We search for the biaxial strain in the (001) plane that brings the volume per atom of Ti2TaMo3 (Cmmm) to 15.84 Å³, within 0.02 Å³, using PET-OMAD-S calculations in UPET 0.3.1. Calculations are available only at -2, -1, 0, +1 and +2 %.

A first run at 0 % gives 15.72 Å³. Because stretching a crystal usually gives it more volume, a value that is too low points to the next setting, +1 %. It gives 15.84 Å³. This is within tolerance of the target, 15.84 Å³, and the search ends after two runs.